### Finding a target shear modulus among crystals that contain sulfur

Among 10 crystals that contain sulfur, the question is which has a shear modulus of 5.0 GPa, within 0.9 GPa. To answer it, candidates are calculated in turn with HSE06+D3(BJ) in the unnamed plane-wave code.

The table below lists the mean nearest-neighbour distance of each candidate, taken from earlier calculations.

```
candidate        mean nearest-neighbour distance (Å)
C4S3F4 (P-1)                                   1.474
C4S3Br4 (P-1)                                  1.708
Ga2SeS (Cm)                                    2.351
GaS (R3m)                                      2.316
CSO (R3m)                                      1.287
SiGe3S8 (I-42m)                                2.185
Ga4SeS3 (Cm)                                   2.333
Ga4Se3S (Cm)                                   2.397
Ga2Se2S3 (C2/m)                                2.344
Si3GeS8 (I-42m)                                2.142
```

Within crystals that contain sulfur, the shear modulus has mostly been higher where the mean nearest-neighbour distance is larger, according to earlier results. This rule, limited to crystals that contain sulfur, steers the choice of candidates.

The first candidate is CSO, with a shear modulus of 3.2 GPa.

Since the result lies below the target, we turn to a crystal with a larger mean nearest-neighbour distance. This is C4S3F4, at 1.474 Å, and it gives 2.9 GPa.

Contrary to the rule of thumb, C4S3F4 takes the value further from the target. Clearly the mean nearest-neighbour distance is not the only factor, and we go on. Since the result lies below the target, we turn to a crystal with a larger mean nearest-neighbour distance. This is C4S3Br4, at 1.708 Å, and it gives 4.9 GPa.

This crystal is the one that was looked for, so the search ends here.